At which biaxial strain in the (001) plane does the in-plane stress of MgGa2GeN4 (Pmm2) reach −1.980 GPa, within 0.400 GPa? I answer this question with calculations using PBEsol in Quantum ESPRESSO. The available data are limited to the settings -2, -1, +1 and +2 %.

I started the search at −2 %, where the value comes out as −4.687 GPa. The value so far is too low. Since more stretching needs more tensile stress, I move to +1 %, which gives 2.081 GPa.

On a linear estimate from the last two runs, the target lies at about −0.8 %. The next run was therefore at −1 %, which is as close as the settings allow, and it gives −2.247 GPa. The result falls within the tolerance, and three runs were enough to reach it.

All of the runs discussed so far appear in the table that follows, in the order in which I performed them.

| strain (%) | in-plane stress (GPa) |
|---|---|
| −2 | −4.687 |
| 1 | 2.081 |
| −1 | −2.247 |